This search asks which of 12 crystals of four elements has a maximum zone-centre phonon frequency without LO shift of 1042.49 cm⁻¹, within 20.00 cm⁻¹. We calculate the maximum zone-centre phonon frequency without LO shift with PBEsol in GPAW, one candidate at a time.

Each candidate already has a volume per atom from earlier calculations. The table collects these values.

| candidate | structure | volume per atom (Å³) |
|---|---|---|
| AlInBiAs | R3m | 29.87 |
| GaIn2BiSb2 | Imm2 | 33.39 |
| Cs2GaAgF6 | Fm-3m | 16.91 |
| LiMgAuSn | F-43m | 18.01 |
| YTaSi2O8 | I-4m2 | 11.05 |
| SnPb3Te3Se | P4/mmm | 31.38 |
| Ga3In2SbAs4 | Cm | 26.05 |
| Rb2GaInSe4 | I-42m | 28.57 |
| Si3GeSnC3 | P3m1 | 13.96 |
| TiTaSi2Ge2 | F222 | 14.89 |
| AlSbAsP | P3m1 | 26.71 |
| MgZnCdSe3 | P3m1 | 25.44 |

The search draws on a trend from earlier results: crystals of four elements with a larger volume per atom mostly have a lower maximum zone-centre phonon frequency without LO shift.

For MgZnCdSe3, the first candidate, the calculation yields 299.05 cm⁻¹.

Since the value is too low, we move to a smaller volume per atom and calculate YTaSi2O8 (11.05 Å³), which yields 1050.89 cm⁻¹.

That matches the target of 1042.49 cm⁻¹ within the tolerance, and the search ends after two runs.